**Volume per atom of SiGe9 (Imm2) against biaxial strain in the (100) plane, aiming for a target value**

For SiGe9 (Imm2), at which biaxial strain in the (100) plane does the volume per atom come to 22.337 Å³ within 0.030 Å³? This is settled by PBEsol calculations in GPAW. We can run at -1.5, -1, -0.5 and 0 % and at no other settings.

A first calculation at 0 % comes out at 22.657 Å³. -1 % was chosen next because stretching a crystal usually gives it more volume and the last value was too high. It comes out at 22.318 Å³. That is within the tolerance of the target, so the search stops here after two runs.